The question was at which biaxial strain in the (0001) plane the volume per atom of Sc4AlN5 (R-3m) reaches 11.193 Å³, within 0.040 Å³. I answered it with PET-OMat-S calculations in UPET. Only -1, 0, +1 and +2 % are available as settings for these runs.

The run at 0 % came first, with 10.916 Å³. With the current value too low, and given that stretching a crystal usually gives it more volume, the sensible next step was +1 %. It produced 11.091 Å³.

Going by a straight line through the last two points, about +1.6 % should hit the target. The nearest setting, +2 %, gave 11.268 Å³. Neither of the adjacent settings +1 % and +2 % gets within the tolerance, although 11.193 Å³ lies between what they give. The best of them is +2 %, with 11.268 Å³. By linear interpolation the target would be reached at about +1.6 %, which is not one of the available settings.